Here the goal is a net spin moment per atom of 0.976 μB for MnCoNi6 (R-3m), within 0.005 μB, and the setting to vary is pressure. All runs use PBEsol in VASP 6.6.1. Settings other than 0, 4, 8 and 16 GPa could not be run, so only those values are covered.

First try: 0 GPa, which gives 1.002 μB. With the first run at the end of the range already too high, the search could only move one way. Running 8 GPa gave 0.949 μB. Based on a straight line through the previous two runs, about 3.9 GPa should do it. Running at 4 GPa, the nearest option, gives 0.976 μB. That matches 0.976 μB within tolerance, so the search is done.